**Search among crystals of space group P-3m1 for a crystal with a prescribed maximum zone-centre phonon frequency without LO shift**

The aim was to identify, among 11 crystals of space group P-3m1, a crystal whose maximum zone-centre phonon frequency without LO shift is 473.65 cm⁻¹ to within 20.00 cm⁻¹, with each candidate calculated in turn by SevenNet-l3i5 in SevenNet 0.13.0. From earlier calculations, the volume per atom is available for all candidates. These values are listed below.

| candidate | volume per atom (Å³) |
|---|---|
| AlInCu2O4 | 12.15 |
| Ag3Bi2SbO6 | 15.84 |
| CuAu2Ge3 | 18.71 |
| Sr3Nb2SnO9 | 13.84 |
| Gd2O3 | 14.50 |
| SrZrI2 | 29.99 |
| ZnSn2O3 | 14.01 |
| LaLuAl2O6 | 12.51 |
| Cu2SiSnO4 | 12.45 |
| Fe2Si | 10.78 |
| Al3NiCu | 14.35 |

The choice among the candidates is guided by earlier results for crystals of space group P-3m1, in which a larger volume per atom mostly came with a lower maximum zone-centre phonon frequency without LO shift.

The search starts with CuAu2Ge3, which yields a maximum zone-centre phonon frequency without LO shift of 201.85 cm⁻¹.

The value lies below the target, and the next candidate, Cu2SiSnO4, has a smaller volume per atom of 12.45 Å³. It yields 644.11 cm⁻¹.

On a linear estimate from the two most recent results, the target corresponds to a volume per atom near 14.86 Å³. The closest remaining candidate is Gd2O3, at 14.50 Å³. Its result is 463.43 cm⁻¹.

With this result, the search has found the crystal it was looking for, after three runs.